We used VASP with PBE to work out which pressure gave GaAs (wurtzite) a volume per atom of 23.53 Å³, allowing 0.04 Å³ either way. Only the settings 0, 0.5, 1 and 2 GPa are admissible for the calculations.

To begin with we ran at 0 GPa, and the result was 23.72 Å³. At this point the value was too high. We knew that pressure lowers the volume per atom, so we moved to 0.5 GPa, which gave 23.53 Å³. So we had hit the target within the tolerance and stopped.